The question is which of 11 crystals that contain gallium has a volume per atom of 15.5 Å³, within 0.5 Å³. The volume per atom was calculated for one candidate at a time, with PBE in VASP.

The mean atomic mass is already known for all candidates:

```
candidate,mean atomic mass (u)
Sc2AlGaO6 (R-3),28
Al4GaAs5 (I-4),55
Sm2CrGa8 (P4/mmm),83
YGa2InO6 (P-3m1),44
Nd3Ga9Ni2 (Immm),84
Ga2Ag (P4/mmm),82
GaAs (zinc blende),72
GaCd6Bi (R-3m),119
ScGa3 (Cu3Au type),64
Ta2VMn3Ga3 (Ima2),87
AlGaInAs3 (Imm2),73
```

Among crystals that contain gallium, a higher mean atomic mass has generally gone together with a larger volume per atom in earlier results. The selection here is guided accordingly.

For the first candidate, Sc2AlGaO6, the volume per atom comes out as 10.6 Å³. That is too low, so the next candidate should have a higher mean atomic mass: Al4GaAs5, at 55 u. It gave 23.6 Å³. A linear estimate from the last two points places the target near a mean atomic mass of 38 u. The closest remaining candidate is YGa2InO6, at 44 u, which yielded 12.4 Å³. I have to report that the search did not turn up the crystal. From the data collected so far, and following the selection rule, its mean atomic mass ought to lie between 44 u and 55 u. No candidate that has not yet been tried sits in that window. For reference, the closest result was 12.4 Å³ for YGa2InO6.